The Fermi velocity of Ru (hcp) as a function of the biaxial strain in the (10-10) plane

To find out at which biaxial strain in the (10-10) plane the Fermi velocity of Ru (hcp) equals 6.47 ×10⁵ m/s to within 0.01 ×10⁵ m/s, a series of LDA calculations was run in Elk. Before these calculations, the structures of the crystals had been relaxed with a different method, r2SCAN. Only the settings 0, +0.75, +1.5 and +2.25 % were available for the runs.

The first run, at +2.25 %, gives 6.19 ×10⁵ m/s. A value below the target was obtained in the first run, which used a setting at one end of the range. The search is therefore continued on the one remaining side, with +1.5 %. The result is 6.28 ×10⁵ m/s. According to a straight line through the last two points, the target lies at about -0.08 %. The nearest setting that can be used is 0 %, which gives 6.47 ×10⁵ m/s. As this falls within the allowed deviation from 6.47 ×10⁵ m/s, the search stopped here, having taken three runs in total.